**A search over the biaxial strain in the (001) plane for a given density of Si3Ge4Sn (Amm2)**

The exercise asked at which biaxial strain in the (001) plane the density of Si3Ge4Sn (Amm2) reached 4.37 g/cm³, within 0.01 g/cm³. Calculations with PET-OMAD-S in UPET were used to answer it. The available settings were -1.2, 0, +1.2 and +2.4 %, and no calculations were made between or beyond them.

At 0 %, the first calculation gave 4.47 g/cm³. At this stage the value was too high. It is known that stretching a crystal usually lowers its density. The search therefore continued with +2.4 %, and the result was 4.37 g/cm³. With the result inside the tolerance around the target of 4.37 g/cm³, the search finished after two runs.